Among 15 crystals that contain aluminium, we looked for a crystal with a band gap of 3.03 eV, within 0.10 eV. Each candidate was calculated separately with LDA in CP2K. For all candidates, the mean atomic mass was available in advance, as listed in the following table.

| candidate | mean atomic mass (u) |
|---|---|
| AlAgSb2Se5 (P3m1) | 85.91 |
| Al2Ga5As5P2 (R3m) | 59.94 |
| Zr6Al2CO (C2/m) | 62.93 |
| Al3SbP2 (Imm2) | 44.11 |
| AlB2Sb3 (P-6m2) | 68.98 |
| AlGa2P2N (I-4m2) | 40.40 |
| YSc2Al2N5 (R-3m) | 30.28 |
| ScAl2N3 (P-3m1) | 23.49 |
| AlGa3In2AsP5 (P1) | 57.97 |
| AlInTeSe (Pm) | 87.09 |
| Al2BN3 (P3m1) | 17.80 |
| AlGa2InSb3As (Cm) | 90.18 |
| ZrAl2O5 (Cmcm) | 28.15 |
| Al3In2BN6 (P3m1) | 33.79 |
| Al2InSb3 (I-4m2) | 89.01 |

For crystals that contain aluminium, earlier results had shown that the mean atomic mass and the band gap mostly moved in opposite directions, with a higher mean atomic mass giving a smaller band gap. We relied on this when choosing.

1. We started with Al3SbP2, which gave 0.66 eV.
2. The value fell short of the target, so the search turned to a crystal with a lower mean atomic mass, Al2BN3 at 17.80 u. The result was 3.05 eV.

This crystal met the requirement, and no further candidates were checked.